To find which of 16 crystals of space group P6/mmm reaches a mean nearest-neighbour distance of 2.9039 Å within 0.0400 Å, we ran PET-OMat-S calculations in UPET, one candidate at a time. We used the known mean atomic mass of the candidates, listed here.

```
candidate    mean atomic mass (u)
Zr                             91
YbPt5                         191
ScB2                           22
WTeO6                          51
BaAl9Fe2                       41
HfCo3P2                        70
SrAl2                          47
WMoO6                          47
LuMn6Ge2Sn4                    87
CdC6                           26
HfCo6Ge6                       74
LaCu3Sn2                       94
LaTiAl4                        49
Mg2MoB6                        23
NaAu5                         168
ScH2Cl                         21
```

Earlier results for crystals of space group P6/mmm showed that those with a higher mean atomic mass mostly have a larger mean nearest-neighbour distance. This guided the choice of candidates.

The first candidate was LuMn6Ge2Sn4, and its mean nearest-neighbour distance came out as 2.6424 Å.

Too low. The next candidate, LaCu3Sn2, had a higher mean atomic mass of 94 u and came out at 2.7821 Å.

Since the result was too low, we chose NaAu5, with a higher mean atomic mass (168 u). Its result was 2.8897 Å.

This was the crystal we were looking for, so the search ended after three runs.